The task was to find which of 14 crystals of space group R3 that contain oxygen had a longitudinal speed of sound of 7.328 km/s, within 0.090 km/s. The longitudinal speed of sound was calculated with SevenNet-l3i5 in SevenNet for one candidate at a time. Before the search, the mean nearest-neighbour distance of each candidate was collected from earlier calculations:

| candidate | mean nearest-neighbour distance (Å) |
|---|---|
| La3ScO6 | 2.23 |
| HfZn2SnO6 | 2.02 |
| In2CdGeO6 | 2.02 |
| Lu2ScAlO6 | 2.02 |
| PbSb2O6 | 2.08 |
| LuScAlBiO6 | 2.04 |
| Zn2SiSnO6 | 1.89 |
| Lu2GaInO6 | 2.09 |
| YAlIn2O6 | 2.03 |
| HfZn2SiO6 | 1.89 |
| HfZn2GeO6 | 1.96 |
| ScAlIn2O6 | 2.01 |
| ZrTiMn2O6 | 2.01 |
| ScAl3Ga4O12 | 1.92 |

The choice was guided by earlier results for crystals of space group R3 that contain oxygen, in which a larger mean nearest-neighbour distance was mostly found together with a lower longitudinal speed of sound. First, In2CdGeO6 was calculated, giving a longitudinal speed of sound of 5.639 km/s. Because the result was too low, the search turned to a smaller mean nearest-neighbour distance. Zn2SiSnO6, with a mean nearest-neighbour distance of 1.89 Å, gave 7.271 km/s. The result was within the tolerance, so this crystal was the one looked for.